Which biaxial strain in the (0001) plane gives In2AsP (R3m) a mean nearest-neighbour distance of 2.6344 Å, within 0.0030 Å? To find out, we ran PET-OMat-S calculations in UPET 0.3.1 at several settings. Only the settings -3, -1.5, 0, +1.5 and +3 % were available for the runs.

At 0 %, the starting point, the result is 2.6100 Å. Because stretching a crystal usually moves its atoms apart, a result that is too low tells us which side of the range to try next. We therefore choose +3 % and obtain 2.6329 Å. This lies within the tolerance, which completes the search.